Tuning the density of states near the Fermi level of Pd (fcc) by share of Pd replaced by Ru

The task is to find the share of Pd replaced by Ru for which the density of states near the Fermi level of Pd (fcc) equals 1.39 states/eV per atom, allowing 0.02 states/eV per atom. Runs are done with PW91 in SIESTA 5.4.2. Structures were relaxed beforehand with PBEsol. Calculations are limited to the settings 25, 50, 75 and 100 %.

Began at 25 % and got 1.50 states/eV per atom. An end setting was used first and its value is too high. Only one side is left to search, and 75 % comes next, with 1.21 states/eV per atom. A straight line through the last two runs reaches the target at about 44 %. Nearest available setting is 50 %, which gives 1.39 states/eV per atom. This is close enough to 1.39 states/eV per atom, so the search ends here, after three runs.